Aim: find the biaxial strain in the (0001) plane at which SiGe7 (P3m1) has an in-plane stress of -0.759 GPa, within 0.200 GPa. Calculations with PBE in CP2K 2026.2. Only the following settings are open for runs: -1, -0.5, +0.5 and +1 %.

At -1 % the first run gives -1.679 GPa. Current value: too low. Since more stretching needs more tensile stress, the next setting is -0.5 %. Result: -0.818 GPa. That meets the target -0.759 GPa within tolerance. Search stopped after two runs.